## AlAuSb4O12 (P2/m): finding the biaxial strain in the (010) plane that gives a chosen volume per atom

This section determines the biaxial strain in the (010) plane at which AlAuSb4O12 (P2/m) attains a volume per atom of 12.44 Å³, with a tolerance of 0.02 Å³. All runs use PBE in the unnamed code. The available runs are limited to -1.6, -0.8, 0, +0.8 and +1.6 %.

We begin at +1.6 %. The result is 12.67 Å³. At this stage the value is too high. Because stretching a crystal usually gives it more volume, the search moves to +0.8 %. The result is 12.56 Å³.

A linear estimate from the last two runs puts the target near -0.07 %. We run at 0 %, the closest available setting, and obtain 12.45 Å³. This value is close enough to the target of 12.44 Å³. No further run is needed.